**Finding the strain along [0001] under uniaxial stress that gives CaLa2HfZn4 (R-3m) the wanted volume per atom**

We looked for the strain along [0001] under uniaxial stress at which the volume per atom of CaLa2HfZn4 (R-3m) comes to 22.84 Å³, give or take 0.02 Å³. All runs were done with PBEsol in VASP. The available runs cover -1, 0, +1 and +2 %, and nothing in between or beyond.

Starting at 0 %, we get 22.61 Å³. So far the result is too low. We know that stretching a crystal usually gives it more volume, so the search moves to +1 %. That run gives 22.73 Å³.

A straight line through the last two runs reaches the target at about +1.9 %. The nearest available setting is +2 %, which gives 22.84 Å³. That is within the tolerance, so the search stops here.